The ionisation energy across films with (110) faces: looking for a given value

There are 12 films with (110) faces to choose from. The target is an ionisation energy of 7.156 eV, with a tolerance of 0.100 eV. The candidates are calculated one after another with PBEsol in SIESTA 5.4.2. The structures used here come from an earlier relaxation with PBE. Earlier calculations give the band gap for every candidate. We collect them in the following table.

\begin{tabular}{lrrr}
\hline
candidate & crystal structure & film & band gap (eV) \\
\hline
Al2O3(110) & C2/m & 11.4 Å & 3.159 \\
AlCuS2(110) & I-42d & 5.7 Å & 1.115 \\
ScAlN2(110) & P4/mmm & 6.5 Å & 1.246 \\
Sc3In2N5(110) & I4/mmm & 9.2 Å & 0.639 \\
TlAs(110) & zinc blende & 9.0 Å & 0.319 \\
GeSn(110) & zinc blende & 8.8 Å, H-capped & 0.611 \\
In2Si2O7(110) & C2/m & 10.5 Å & 1.926 \\
Ba2ZnMoO6(110) & Fm-3m & 8.7 Å & 1.554 \\
GaN(110) & zinc blende & 6.4 Å & 1.562 \\
MgSnP2(110) & I-42d & 8.4 Å & 1.074 \\
GaAs(110) & zinc blende & 6.1 Å & 0.346 \\
Sc2Si2O7(110) & C2/m & 15.4 Å & 3.882 \\
\hline
\end{tabular}

The choice of candidate follows earlier results. For films with (110) faces, the band gap and the ionisation energy mostly rise together. The first candidate is ScAlN2(110). Its ionisation energy comes out as 3.600 eV. This result is too low. So the next candidate should have a larger band gap. I chose Sc2Si2O7(110), with a band gap of 3.882 eV. It gives 7.085 eV. The target of 7.156 eV is met within the tolerance. The search over crystals took two runs.